We want the share of K replaced by Cs at which KCl (rock salt) has a Poisson's ratio of 0.294, to within 0.002, and we find it with PBEsol calculations in VASP. Only 0, 25, 50, 75 and 100 % are available as settings for the runs.

At 75 %, the first calculation comes out at 0.298.

It is too high so far, but one run alone cannot tell us which way to move. A second run at 50 % gives 0.294. With this result inside the tolerance, the search is complete after two runs.